Finding the pressure that brings Hf2Nb (P-3m1) to a chosen lattice parameter c

To find where the lattice parameter c of Hf2Nb (P-3m1) comes to 14.195 Å, within 0.006 Å, we vary the pressure and calculate each setting with PBE in VASP. Each candidate setting must come from this list: 0, 1, 2 and 4 GPa.

The first run, at 0 GPa, gives 14.254 Å. The current value is too high. It is known that pressure usually shortens the lattice parameters, so the search shifts to 1 GPa and finds 14.220 Å.

A straight line through the last two runs reaches the target at about 1.7 GPa. The nearest available setting is 2 GPa, and it gives 14.191 Å. That meets the target of 14.195 Å within the tolerance, so no further runs are needed.